Search over biaxial strain in the (0001) plane for a target density in HfTi2CN2 (P3m1)

To find the biaxial strain in the (0001) plane at which the density of HfTi2CN2 (P3m1) comes to 8.30 g/cm³ within 0.02 g/cm³, we ran PBEsol calculations in CP2K. Only the settings -1.2, 0, +1.2 and +2.4 % were available for the runs.

A first run was made at 0 % and gave 8.45 g/cm³. Because stretching a crystal usually lowers its density and the last result was too high, the next setting followed directly: +1.2 %. Its run gave 8.31 g/cm³. It lay within the tolerance, and the search stopped there.